The goal is an elastic constant C44 of 13 GPa, with a tolerance of 3 GPa. We go through 8 crystals that contain lithium one at a time and calculate the elastic constant C44 with SevenNet-0 in SevenNet. From earlier calculations, the formation energy of every candidate is already known:

| candidate | formation energy (eV/atom) |
|---|---|
| Li6GaIn5 (P3m1) | -0.2743 |
| K5LiF6 (P-3m1) | -2.6731 |
| LiTaTe2 (P6_3/mmc) | -0.5151 |
| Li16Sb2N8O (R-3) | -0.5995 |
| Li3AsO4 (I4/mmm) | -1.7217 |
| Li2TaNbO6 (R-3) | -2.6102 |
| LiGa2Ni (Heusler) | -0.3921 |
| Li2IrOsO6 (R-3) | -1.2689 |

For crystals that contain lithium, earlier results indicate that the formation energy and the elastic constant C44 mostly move in opposite directions. The search therefore picks candidates by their formation energy.

1. For the first candidate, Li3AsO4, the calculation yields an elastic constant C44 of 88 GPa.
2. Too high, so we turn to LiGa2Ni, whose formation energy of -0.3921 eV/atom is higher. It gives 28 GPa.
3. This is too high, so the next candidate has a higher formation energy: Li6GaIn5, at -0.2743 eV/atom. It gives 2 GPa.

This concludes the search with no crystal found. The data collected so far, together with the rule that steers the search, require formation energy between -0.3921 eV/atom and -0.2743 eV/atom for a crystal at 13 GPa. None of the remaining candidates meets this condition. The closest case is that of Li6GaIn5, at 2 GPa, and the search stops after three runs.